Out of 11 crystals of space group R3m, we look for a crystal whose minimum optical phonon frequency comes to 72.5 cm⁻¹, allowing 3.0 cm⁻¹. Its minimum optical phonon frequency is computed candidate by candidate with r2SCAN in the unnamed plane-wave code. The table below lists, for each candidate, the volume per atom obtained in earlier calculations.

| candidate | volume per atom (Å³) |
|---|---|
| CdPbTeSe | 28.65 |
| AlGaIn2Sb4 | 32.12 |
| CdS | 25.39 |
| AlInCdO4 | 12.22 |
| GeTe | 27.99 |
| Cd5Te2S3 | 29.08 |
| Sc2GaIn2N5 | 11.48 |
| Zn5Te2S3 | 23.03 |
| TiSiC2 | 11.71 |
| Sc3AlInN5 | 11.01 |
| Hg5Te2S3 | 29.68 |

Earlier results for crystals of space group R3m show that those with a larger volume per atom mostly have a lower minimum optical phonon frequency. This trend guides the choice of which candidate to try next.

Our first calculation is for AlGaIn2Sb4, and it returns a minimum optical phonon frequency of 31.1 cm⁻¹. That result is too low, so a crystal with a smaller volume per atom comes next: CdS, whose volume per atom is 25.39 Å³. It gives 33.9 cm⁻¹. Being below the target, the result points toward a smaller volume per atom, so we calculate Zn5Te2S3 (23.03 Å³) and find 33.8 cm⁻¹. The calculation for Zn5Te2S3 goes against the rule of thumb, since the result moved away from the target. Other factors besides the volume per atom matter, but we continue the search. Because the last value is too low, the next candidate should have a smaller volume per atom. AlInCdO4, at 12.22 Å³, is chosen and yields 71.0 cm⁻¹. This is within the tolerance around the target of 72.5 cm⁻¹, so the crystal sought has been found.